The search looked for an electron affinity of 2.671 eV, within 0.070 eV, among 9 films with (110) faces. Each candidate was calculated in turn in GPAW at the rSCAN level. Before these calculations, all structures had been relaxed with r2SCAN. The following table lists the band gap of every candidate, as obtained in earlier calculations.

\begin{tabular}{lrrr}
\hline
candidate & crystal structure & film & band gap (eV) \\
\hline
AlAs(110) & zinc blende & 8.1 Å & 1.50 \\
GaP(110) & zinc blende & 13.6 Å & 1.26 \\
SnC(110) & zinc blende & 8.9 Å, H-capped & 2.07 \\
HgSe(110) & zinc blende & 4.3 Å & 1.39 \\
Al3As2N(110) & – & 12 Å, N at the surface & 0.22 \\
Al3As2P(110) & – & 12 Å, P at the surface & 1.36 \\
AgGaS2(110) & I-42d & 12.0 Å & 2.04 \\
Al3SbAs2(110) & – & 12 Å, Sb at the surface & 0.72 \\
NaLiSiH6(110) & F-43m & 5.0 Å & 2.66 \\
\hline
\end{tabular}

The choice of candidates followed earlier results for films with (110) faces, in which a larger band gap mostly came with a smaller electron affinity.

The search began with Al3As2N(110), which gave 4.565 eV.

The value lay above the target, so SnC(110), with a larger band gap (2.07 eV), followed. It gave 2.630 eV.

This crystal matched the target of 2.671 eV, and the search was ended after two runs.